Search for a target mean nearest-neighbour distance among crystals of space group R3m

The search covers 9 crystals of space group R3m, with the goal of a mean nearest-neighbour distance of 2.35 Å to within 0.02 Å. Candidates are calculated one by one with r2SCAN as implemented in the unnamed plane-wave code. The following table gives the known mean atomic mass of every candidate.

| candidate | mean atomic mass (u) |
|---|---|
| GaBSb2 | 81.01 |
| MgZn4SeS4 | 49.30 |
| Hg5Te4Se | 159.23 |
| Cd5Te2S3 | 91.34 |
| CuGeAsS | 60.79 |
| AlSbAsP | 63.66 |
| Zn5Te2S3 | 67.83 |
| ZrSnO3 | 51.59 |
| CsGeI3 | 117.25 |

Among crystals of space group R3m, a higher mean atomic mass has mostly gone with a larger mean nearest-neighbour distance in earlier results, and the search makes use of this.

The first calculation is made for Zn5Te2S3 and yields 2.39 Å. The result lies above the target, so the search turns to AlSbAsP, whose mean atomic mass of 63.66 u is lower. Its calculated value is 2.50 Å. The calculation for AlSbAsP does not follow the expected trend and takes the result further from the target. This indicates that more than the mean atomic mass is involved, and the search carries on. Because the last result is too high, the search moves to a crystal with a lower mean atomic mass, namely MgZn4SeS4 (49.30 u). The result is 2.35 Å. This is close enough to the target of 2.35 Å, and the search among the crystals ends here.